## Picking out one of the crystals that contain molybdenum by its density of states near the Fermi level

Suppose we want a crystal with a density of states near the Fermi level of 0.87 states/eV per atom, give or take 0.03 states/eV per atom, among 15 crystals that contain molybdenum. We calculate the density of states near the Fermi level of the candidates one by one with RPBE, using SIESTA 5.4.2.

The following table gives, for each candidate, the mean nearest-neighbour distance found in earlier calculations.

```json
[
  {"candidate": "Ru3Mo2 (R-3m)", "mean nearest-neighbour distance (Å)": 2.7523},
  {"candidate": "Mo2SiGe3 (Amm2)", "mean nearest-neighbour distance (Å)": 2.6890},
  {"candidate": "ZrMoO4F2 (Pmmm)", "mean nearest-neighbour distance (Å)": 1.9426},
  {"candidate": "TiMoN2 (P6_3/mmc)", "mean nearest-neighbour distance (Å)": 2.1696},
  {"candidate": "NbMoN2 (Pmm2)", "mean nearest-neighbour distance (Å)": 2.2203},
  {"candidate": "TaNbMo (I4mm)", "mean nearest-neighbour distance (Å)": 2.8001},
  {"candidate": "TiMoN2 (P-3m1)", "mean nearest-neighbour distance (Å)": 2.1589},
  {"candidate": "HfTiMoN3 (P3m1)", "mean nearest-neighbour distance (Å)": 2.1882},
  {"candidate": "TaWMo2 (P2/m)", "mean nearest-neighbour distance (Å)": 2.7738},
  {"candidate": "WMo (R-3m)", "mean nearest-neighbour distance (Å)": 2.7383},
  {"candidate": "KAgMo2C2 (P-6m2)", "mean nearest-neighbour distance (Å)": 2.3450},
  {"candidate": "Al3Mo (I4/mmm)", "mean nearest-neighbour distance (Å)": 2.6975},
  {"candidate": "Ti2VMo2N5 (I4mm)", "mean nearest-neighbour distance (Å)": 2.1112},
  {"candidate": "TiNbMo2 (Imm2)", "mean nearest-neighbour distance (Å)": 2.7375},
  {"candidate": "Ni3Mo (Pmmn)", "mean nearest-neighbour distance (Å)": 2.5338}
]
```

Earlier results for crystals that contain molybdenum show that those with a larger mean nearest-neighbour distance mostly have a higher density of states near the Fermi level. We used this to guide our choice of candidates.

The calculation for KAgMo2C2, the first candidate, gives 0.66 states/eV per atom.

This is too low, so we next take a crystal with a larger mean nearest-neighbour distance: Ni3Mo, whose mean nearest-neighbour distance is 2.5338 Å. It gives 0.86 states/eV per atom.

With 0.86 states/eV per atom, Ni3Mo is a crystal that meets the target. That took two runs.